**Finding the biaxial strain in the (001) plane that gives Al2AsP (Cm) a wanted in-plane stress**

We look for the biaxial strain in the (001) plane that brings the in-plane stress of Al2AsP (Cm) to 2.71 GPa, allowing a deviation of 0.30 GPa. The runs are PBE calculations carried out in GPAW 26.7.0. Calculations are available only at -1.6, -0.8, +0.8 and +1.6 %, so the answer has to be chosen from among these settings.

A first calculation at -1.6 % yields -2.81 GPa. We know that more stretching needs more tensile stress. With the value so far too low, this tells us to continue with +0.8 %, and that run yields 1.30 GPa. A linear estimate based on the last two runs gives about +1.62 %. The nearest possible setting, +1.6 %, yields 2.54 GPa. With this result inside the tolerance, the search is finished.